The aim is to find the share of Hf replaced by Mn that brings the lattice parameter a of Hf3GaC (Cmcm) to 3.3008 Å, to within 0.0030 Å. Calculations use PBEsol in the unnamed code. Only the settings 0, 5.56, 8.33 and 16.67 % are available for runs.

We start at 16.67 % and obtain 3.2709 Å.

Since the opening run used a limiting setting and its value was too low, only one side is left to try. Running 8.33 % next gives 3.2993 Å. Since this falls within the tolerance, no further run is needed.